This study searches for the biaxial strain in the (010) plane that brings the band gap of HfTi3O8 (C222) to 2.02 eV, to within 0.02 eV, using PBE calculations in CP2K. Before these calculations, all structures were relaxed with PBEsol. Only the settings 0, +1.5, +3 and +4.5 % were available for the runs.

A first calculation at 0 % returns 2.29 eV. The opening run sat at one end of the available settings, and the value it produced was too high. The remaining candidates all lie on one side, so +1.5 % comes next. Its result is 2.14 eV.

A straight line through the last two runs reaches the target at about +2.7 %. The nearest available setting is +3 %, which gives 2.03 eV. That value is close enough to the target of 2.02 eV, and no further runs are needed.